We want the density of Sr2TiSnO6 (I4/m) to come to 5.808 g/cm³, within 0.006 g/cm³, by changing the biaxial strain in the (001) plane. Calculations with PET-MAD-S 1.6 in UPET 0.3.1 show when it does. Keep in mind that runs can be done at -0.5, 0, +0.5 and +1 % and nowhere in between.

We start at +1 % and get 5.693 g/cm³. The value is too low. Since stretching a crystal usually lowers its density, the next setting to try is 0 %, which gives 5.770 g/cm³. Draw a straight line through the last two results: it hits the target near -0.49 %. The nearest setting we can use is -0.5 %, and it gives 5.808 g/cm³. This is within the tolerance, so the search stops here.